The question is at which pressure the Fermi velocity of Os (hcp) reaches 8.108 ×10⁵ m/s, within 0.007 ×10⁵ m/s. Calculations with PBEsol in VASP answer it. No settings other than 0, 1.5, 3 and 6 GPa were accessible to the calculations.

The search starts at 0 GPa, which gives 7.977 ×10⁵ m/s.

The first run, at the extreme end of the available settings, gives a value below the target, so only the settings on one side remain. The next is 1.5 GPa, which gives 8.011 ×10⁵ m/s.

A straight line through the last two runs reaches the target at about 5.8 GPa. The nearest available setting, 6 GPa, gives 8.111 ×10⁵ m/s.

The search thus ends after three runs, the target of 8.108 ×10⁵ m/s being met within the tolerance.